The biaxial strain in the (0001) plane at which the density of SiC (wurtzite) reaches 3.31 g/cm³ within 0.01 g/cm³ is sought. It is determined by PBEsol calculations with VASP. Calculations can be carried out only at -2, -1, 0, +1 and +2 %.

A first run is made at 0 %, giving 3.21 g/cm³.

It is known that stretching a crystal usually lowers its density. With the current value too low, −2 % was therefore chosen next, and 3.33 g/cm³ was obtained.

The results at −2 % and 0 % bracket the target. The next run, at −1 %, gives 3.27 g/cm³.

The target of 3.31 g/cm³ is bracketed by the adjacent settings −2 % and −1 %, neither of which is close enough. The best available result is therefore 3.33 g/cm³, from −2 %. A straight line between the two results reaches 3.31 g/cm³ at approximately −1.7 %.